The question is which biaxial strain in the (111) plane gives OsSi (P2_13) an in-plane stress of 4.4 GPa, within 1.0 GPa. It is answered by calculations with PBE, carried out in CP2K. Calculations are available only at the following settings: -2, -1, +1 and +2 %.

The first run, at -1 %, gives -4.9 GPa.

The next run uses +1 % and gives 4.6 GPa. This choice follows from the value so far being too low, since more stretching needs more tensile stress.

That is close enough to 4.4 GPa, and no further runs are made. In total two runs were needed.

An interpolation between the runs places exactly 4.4 GPa at about +0.96 %.